# Finding the pressure that gives CdS (zinc blende) a wanted band gap

Using PBE in Quantum ESPRESSO 7.5, the band gap of CdS (zinc blende) is calculated at several values of the pressure until it comes to 1.01 eV, within 0.01 eV. The calculations are limited to 0, 2, 4 and 6 GPa, and no other settings are possible.

The first run, at 4 GPa, gives 1.14 eV. Too high. One run alone does not tell which way to move, so a second run follows at 6 GPa, giving 1.19 eV.

The linear estimate from the last two runs is about -1.2 GPa. The nearest setting that can be used is 0 GPa. It gives 1.00 eV. The result falls within the tolerance. No further runs are needed.

All runs from this search are collected below in the order they were carried out.

| pressure (GPa) | band gap (eV) |
|---|---|
| 4 | 1.14 |
| 6 | 1.19 |
| 0 | 1.00 |